## Which of the crystals of two elements had the density we wanted

Here the task was to find, among 15 crystals of two elements, a crystal with a density of 12.44 g/cm³ (tolerance 0.40 g/cm³). We worked through them one by one with PBE calculations in VASP.

We already had the mean atomic mass for each candidate, as the table below shows.

| candidate | structure | mean atomic mass (u) |
|---|---|---|
| Na5H | P6/mmm | 19.3 |
| B2Te | cubic Laves | 49.7 |
| Hf2Si | cubic Laves | 128.4 |
| CdS3 | Cu3Au type | 52.1 |
| Ni3F2 | P-3m1 | 42.8 |
| Zr3Ti | I4/mmm | 80.4 |
| ZnSb3 | Cu3Au type | 107.7 |
| Li2Hg | I4/mcm | 71.5 |
| RbSr | rock salt | 86.5 |
| Ta5W | P4/mmm | 181.4 |
| CsI2 | I4/mmm | 128.9 |
| TiH5 | P-62m | 8.8 |
| BAs5 | P-62m | 64.2 |
| AgW | P6/mmm | 145.9 |
| PbH6 | Fm-3m | 30.5 |

The choice was guided by earlier results for crystals of two elements, where those with a higher mean atomic mass mostly also had a higher density.

The first candidate was CsI2, and its density came out as 3.98 g/cm³.

That was too low, so the next crystal had a higher mean atomic mass. It was Ta5W, with 181.4 u, and it gave 16.48 g/cm³.

From the last two results, a straight line gave about 164.4 u as the mean atomic mass to aim for. Among the remaining crystals AgW was closest, at 145.9 u, and it gave 12.56 g/cm³.

That result met the target, and we were done after three runs.